The aim was to find the pressure that brings the density of Cu3Pt (Cu3Au type) to 12.939 g/cm³, within a tolerance of 0.040 g/cm³, on the basis of PBEsol calculations carried out in VASP 6.6.1. Runs can be carried out only at 0, 3, 6, 9 and 12 GPa, with no intermediate settings.

Starting at 6 GPa, we obtain 13.337 g/cm³. So far the value is too high. It is known that pressure raises the density, and the search therefore continues with 3 GPa, for which we obtain 13.156 g/cm³. From a straight line through the last two points, the target should lie at roughly -0.6 GPa. The run at 0 GPa, the nearest setting available, yields 12.964 g/cm³. The value is within the tolerance, which ends the search.